Zr2Hf3N5 (R-3m): uniaxial stress as controlled by strain along [010] under uniaxial stress

The question addressed here is what strain along [010] under uniaxial stress gives Zr2Hf3N5 (R-3m) a uniaxial stress of 9.08 GPa, to within 1.00 GPa. Each step is a calculation with LDA, carried out in SIESTA 5.4.2. The available settings are limited to -3, -1.5, +1.5 and +3 %.

At -1.5 %, the starting point, the result is -6.03 GPa.

The current value is too low, and more stretching needs more tensile stress. The search therefore continued with +1.5 %, which produced 5.83 GPa.

The last two runs, joined by a straight line, point to about +2.3 %. Taking the nearest available setting, +3 %, gives 11.33 GPa.

No setting meets the target. The results for the neighbouring settings +1.5 % and +3 % lie either side of 9.08 GPa, but neither falls within the tolerance. The closer of the two is +3 %, at 11.33 GPa, and a straight line between them reaches 9.08 GPa at about +2.4 %.